Calculations with GLLB-SC, performed in GPAW 26.7.0, are used to determine the pressure at which CsRbPtCl6 (F-43m) attains a band gap of 2.875 eV, to within 0.040 eV. Prior to these calculations, all structures were relaxed with PBE. The set of settings at which calculations were possible is limited to 0, 1.5, 3, 4.5 and 6 GPa.

At 6 GPa, the initial run yields 2.740 eV. A value that is too low at an extreme setting leaves only one direction open. Accordingly, 3 GPa was examined next, and it gave 3.043 eV. The last two results, joined by a straight line, indicate a setting of about 4.7 GPa. The next run uses the closest available value, 4.5 GPa, and gives 2.877 eV. This lies within the tolerance around the target of 2.875 eV, and the search ends after three runs.